**Finding the share of In replaced by Sn that gives In (I4/mmm) a chosen volume per atom**

The task is to find the share of In replaced by Sn at which In (I4/mmm) has a volume per atom of 26.53 Å³. A deviation of 0.08 Å³ is allowed. Each run uses PBE+D3(BJ) in CP2K. The calculations can be done only at 0, 25, 50, 75 and 100 %.

We start at 100 %. The result is 27.31 Å³. The first run sits at one end of the available settings. Its value is too high. Settings on one side remain to be tried. Next comes 50 %, with a result of 27.02 Å³.

The last step went the right way but not far enough. So we go further, to 0 %. It gives 26.32 Å³. Draw a straight line through the last two results. It meets the target near 15 %. The closest setting we can use is 25 %, which gives 26.71 Å³. The search ends without a match. The results for 0 % and 25 % lie on either side of 26.53 Å³. Both miss the tolerance. We report 25 %, with 26.71 Å³, as the closest. Between the two results, a straight line reaches 26.53 Å³ at about 13 %.